# Tuning the density of ZnS (zinc blende) by biaxial strain in the (001) plane

At which biaxial strain in the (001) plane does the density of ZnS (zinc blende) reach 4.15 g/cm³, within 0.01 g/cm³? PBEsol calculations in Quantum ESPRESSO 7.5 answer this. The answer is limited to the computed settings, which are -1.2, 0, +1.2 and +2.4 %.

At 0 %, the starting point, the result is 4.22 g/cm³. The value so far is too high. Since stretching a crystal usually lowers its density, the next run uses +1.2 %, which gives 4.19 g/cm³. A straight line through the last two runs reaches the target at about +2.8 %. The nearest available setting, +2.4 %, gives 4.15 g/cm³. The result meets the target of 4.15 g/cm³ within the tolerance. The search is complete.